Target: a mean nearest-neighbour distance of 2.709 Å, tolerance 0.030 Å, among 12 crystals of space group P-3m1. The calculations use rev-vdW-DF2 in CP2K and treat one candidate at a time.

The following list shows the mean atomic mass, known for all candidates.

| candidate | mean atomic mass (u) |
|---|---|
| Pt2SnS6 | 78 |
| Ti2PtSe2S4 | 64 |
| GeSb4Te7 | 121 |
| HfWS4 | 82 |
| Hf2TeSe3 | 120 |
| Ga2Ge2Te5 | 103 |
| Zr2TiN3 | 45 |
| Ge2As2Te5 | 104 |
| ZrSn2S6 | 58 |
| HfSn3Se8 | 97 |
| HfTa2C3 | 96 |
| Al2Ge2Se5 | 66 |

In crystals of space group P-3m1, a higher mean atomic mass usually comes with a larger mean nearest-neighbour distance, according to earlier results. The search relies on this. We start with Zr2TiN3. Its mean nearest-neighbour distance comes out as 2.220 Å. The result falls short of the target. We move to a higher mean atomic mass and pick HfTa2C3 (96 u), which gives 2.243 Å. Since the value is too low, we choose GeSb4Te7, whose mean atomic mass is higher at 121 u. Its result is 3.067 Å. A straight line through the last two results puts the target at a mean atomic mass of about 110 u. Of the remaining candidates, Ge2As2Te5 comes closest (104 u) and gives 2.950 Å. That is too high, so the next candidate has a lower mean atomic mass: HfSn3Se8, at 97 u. It gives 2.732 Å. This crystal meets the target of 2.709 Å. The search ends after five runs.